**Screen of crystals that contain arsenic by effective hole mass**

This section looks for a crystal among 14 crystals that contain arsenic whose effective hole mass is 1.55 mₑ, within 0.06 mₑ. Candidates are calculated one after another with PBEsol in the unnamed code.

Listed below is the band gap of the candidates, as found in earlier calculations.

| candidate | structure | band gap (eV) |
|---|---|---|
| Al4Ga2SbAs3P2 | P1 | 1.1 |
| Al5As4P | Imm2 | 1.3 |
| Mg2SiGeAs4 | I-4 | 1.1 |
| AlGa4SbAs2P2 | Cm | 0.7 |
| MgBeGe2As4 | I-4 | 0.5 |
| Ba3B2As4 | P2_12_12_1 | 1.3 |
| Ga5AsP3N | Imm2 | 0.5 |
| RbKAs2F12 | P-1 | 5.3 |
| Al3InSb2As2 | C2 | 1.0 |
| Al2Ga2SbAs2P | P2 | 0.4 |
| AlGa3As2P2 | P-1 | 0.4 |
| Al2B4Sb2As3P | Cm | 0.4 |
| Al3In3SbAs4P | Cm | 0.6 |
| Al2Ga2SbAs2P | Cm | 0.5 |

The choice of candidates follows a pattern seen in earlier results for crystals that contain arsenic: a larger band gap mostly comes with a larger effective hole mass. The search begins with AlGa4SbAs2P2, which gives 0.16 mₑ. That is too low, so a crystal with a larger band gap comes next: Ba3B2As4, with 1.3 eV. It gives 1.55 mₑ. Here the search is complete. This is the crystal that matches 1.55 mₑ.